The effective electron mass of Sr2TiSnO6 (Pmm2) as a function of pressure: locating a target value

Our question concerns Sr2TiSnO6 (Pmm2): which pressure yields an effective electron mass of 0.965 mₑ within 0.020 mₑ? We proceed by running PW91 calculations in SIESTA. Structural relaxation was carried out earlier with PBEsol and not repeated for these calculations. Since calculations could be done at 0, 2.5, 5 and 7.5 GPa only, the question must be answered among these values.

A first calculation at 0 GPa yields 1.165 mₑ. The first run used a setting at the end of the available range, and its result was too high. Only settings on one side therefore remain, and the next to try is 5 GPa, which gives 0.845 mₑ.

A straight line through the last two runs reaches the target at about 3.1 GPa. The nearest available setting is 2.5 GPa, which gives 0.966 mₑ. We have thus reached 0.965 mₑ within the tolerance, and the search finishes here.